Among 8 sheets that contain titanium, the task is to find a crystal whose net spin moment per atom is 0.095 μB to within 0.006 μB. The net spin moment per atom is calculated with PBE+D3(BJ), in GPAW 26.7.0, candidate by candidate. The density of states near the Fermi level of each candidate, from earlier calculations, is listed below.

| candidate | form | DOS within 0.2 eV of the Fermi level (states/eV per atom) |
|---|---|---|
| TiPS3 | 2 layers | 0.45 |
| TiCl3 | single layer | 0.68 |
| TiVSnS6 | 2 layers | 0.38 |
| NaTiWO4 | 2 layers | 0.43 |
| TiVTe2Se2 | 2 layers | 0.54 |
| TiVS4 | 2 layers | 0.56 |
| TiVTe4 | 2 layers | 0.57 |
| TiBr3 | 2 layers | 0.73 |

In sheets that contain titanium, as earlier results show, a larger net spin moment per atom mostly accompanies a higher density of states near the Fermi level. The search uses this as a guide.

A first calculation, for TiPS3, gives 0.134 μB. The last result is too high, so a crystal with a lower density of states near the Fermi level comes next: TiVSnS6, at 0.38 states/eV per atom. It gives 0.098 μB. This crystal is the one sought, and the search ends.